Finding the biaxial strain in the (100) plane at which In7Au4Bi (Amm2) reaches a target density

The task is to bring the density of In7Au4Bi (Amm2) to 9.189 g/cm³, within 0.009 g/cm³, by changing the biaxial strain in the (100) plane. Each run is an RPBE calculation in SIESTA. The choice is limited to 0, +0.8, +1.6 and +2.4 %. A run at a setting in between is not possible.

We start at 0 %. The result is 9.383 g/cm³. With the value too high, and knowing that stretching a crystal usually lowers its density, we choose +0.8 %. This run gives 9.307 g/cm³. A straight line through the last two runs reaches the target at about +2.04 %. The nearest available setting is +2.4 %. It gives 9.194 g/cm³. That is within the tolerance, so the search stops here.